# Finding the pressure that sets the mean nearest-neighbour distance of RbAgI2 (P-3m1)

This search looks for the pressure at which RbAgI2 (P-3m1) has a mean nearest-neighbour distance of 3.1948 Å, within 0.0070 Å. Each run uses PET-MAD-S 1.6 in UPET. Runs are available only at 0, 1, 2, 3 and 4 GPa.

The first run, at 2 GPa, gives 3.1568 Å. The last result was too low. The next setting was chosen on the side indicated by a known effect. That effect is that pressure usually brings the atoms closer together. With 1 GPa, the value is 3.1923 Å. This is within the tolerance of the target, so the search stops.